Target minimum direct gap for InCuO2 (P6_3/mmc): search over biaxial strain in the (11-20) plane

At which biaxial strain in the (11-20) plane does the minimum direct gap of InCuO2 (P6_3/mmc) reach 0.55 eV, within 0.01 eV? We answer this with PBEsol calculations in VASP. Runs are possible only at -1.6, -0.8, 0, +0.8 and +1.6 %, so the answer is limited to these settings.

The search begins at 0 %, which gives 0.69 eV. The first value is too high, and one point gives no direction. The run at −0.8 % returns 0.75 eV. From the last two runs, a linear estimate gives +1.87 %. At +1.6 %, the closest available setting, the result is 0.55 eV. That meets the target of 0.55 eV within the tolerance. The search ends after three runs.

The runs from this report are summarised below in the order they were made.

```
strain (%)  minimum direct gap (eV)
0                              0.69
−0.8                           0.75
1.6                            0.55
```